I look for a maximum zone-centre phonon frequency without LO shift of 305.5 cm⁻¹, within 20.0 cm⁻¹, among 9 crystals of space group I4mm. The calculations are done with SevenNet-0 in SevenNet, one crystal at a time. The table below lists the volume per atom of every candidate, taken from earlier calculations.

\begin{tabular}{lr}
\hline
candidate & volume per atom (Å³) \\
\hline
LuMgScO4 & 11.4 \\
LaAl3Cu & 19.8 \\
SnPbSeO2 & 18.0 \\
InBiSO2 & 16.7 \\
BaAl2Pb3Bi2O12 & 13.9 \\
Sr2Mn2ZnAs3 & 21.6 \\
VSiGe & 13.7 \\
Sr2ScS3F & 24.6 \\
CaTiCuO4 & 11.1 \\
\hline
\end{tabular}

Earlier results for crystals of space group I4mm show that those with a larger volume per atom mostly have a lower maximum zone-centre phonon frequency without LO shift. I use this to guide my choice.

1. To begin, I calculate InBiSO2 and obtain a maximum zone-centre phonon frequency without LO shift of 517.4 cm⁻¹.
2. Since the value lies above the target, I choose a crystal with a larger volume per atom. This is Sr2Mn2ZnAs3 (21.6 Å³), which gives 261.0 cm⁻¹.
3. A straight line through the last two results puts the target at a volume per atom of about 20.7 Å³. Of the crystals left, LaAl3Cu comes nearest, at 19.8 Å³, and it gives 294.2 cm⁻¹.

The result lies within the tolerance of the target, which makes this the crystal I wanted.